# Choosing among crystals that contain zirconium by shear modulus

Which of 12 crystals that contain zirconium has a shear modulus of 135.8 GPa, to within 5.0 GPa? The shear modulus is calculated for one candidate at a time, with PET-MAD-S 1.6 in UPET.

The following table gives the formation energy for each candidate, as found in earlier calculations.

```
candidate           formation energy (eV/atom)
Zr6CN5 (P-3m1)                           -1.85
ZrTa3Nb2Sn2 (Pmm2)                       -0.16
Zr2HfTiSi4 (P2_1)                        -0.89
ZrHfTiWSi8 (P2)                          -0.41
ZrAuPb2 (P4/nmm)                         -0.19
ZrCd3 (Cu3Au type)                       -0.14
ZrTiSi2 (Pmc2_1)                         -0.86
Zr4TiC5 (C2/m)                           -1.01
Zr2TiNbN4 (Cmmm)                         -1.72
Zr2Ta (P3m1)                              0.14
Zr2TiN3 (C2/m)                           -1.94
ZrHfTaSi (Pm)                            -0.27
```

Previous work on crystals that contain zirconium shows that a higher formation energy mostly comes with a lower shear modulus, which gives us a sensible order in which to try the candidates.

1. Our first candidate, Zr2Ta, gives 14.8 GPa.
2. The value lies below the target, and the next choice is therefore Zr2TiNbN4, with a lower formation energy of -1.72 eV/atom. Its result is 123.9 GPa.
3. A straight line through the last two results puts the target at a formation energy of about -1.92 eV/atom. Of the remaining candidates, Zr2TiN3 comes nearest (-1.94 eV/atom), and it gives 137.3 GPa.

The target of 135.8 GPa is met within the tolerance, so this is the crystal we wanted.